The search covers 9 crystals of space group P6/mmm. Sought: a density of states near the Fermi level of 0.86 states/eV per atom within 0.03 states/eV per atom, calculated with LDA in Elk, one candidate per run. Before these calculations, each structure was relaxed with PBEsol.

Known in advance for all candidates: the mean atomic mass.

```
candidate  mean atomic mass (u)
TiB2                       23.2
Hf                        178.5
Si2Sn                      58.3
TaB2                       67.5
NaHg2                     141.4
W                         183.8
Ti                         47.9
CaCu5                      59.6
ZrB2                       37.6
```

For crystals of space group P6/mmm, mean atomic mass and density of states near the Fermi level have mostly risen together in earlier results: a higher mean atomic mass, a higher density of states near the Fermi level. Candidates are picked accordingly.

First candidate: Si2Sn, with a density of states near the Fermi level of 0.55 states/eV per atom.

Being below the target, this result points to a crystal with a higher mean atomic mass. NaHg2, whose mean atomic mass is 141.4 u, gives 0.32 states/eV per atom.

Contrary to the expected trend, NaHg2 ends up further from the target. The mean atomic mass does not account for everything. A higher mean atomic mass should raise the result. Candidate W (183.8 u) gives 1.28 states/eV per atom.

A linear estimate through the last two points gives a mean atomic mass of about 165.2 u. Candidate Hf (178.5 u) is nearest and gives 0.85 states/eV per atom.

This crystal is the one sought. Search complete.